We determine the share of Nb replaced by Ta at which the density of Nb (bcc) reaches 8.572 g/cm³ within 0.400 g/cm³, using PBE calculations in GPAW. Runs are available at 0, 25, 50, 75 and 100 % and at no intermediate values.

Starting from 25 %, the result is 10.534 g/cm³. This is too high, and one run does not indicate the direction, so a second run at 50 % follows. It gives 12.511 g/cm³. Linear estimation from the last two points suggests about 0 %, so 0 % is run next, yielding 8.548 g/cm³. This value is within the tolerance, and the search stops here after three runs.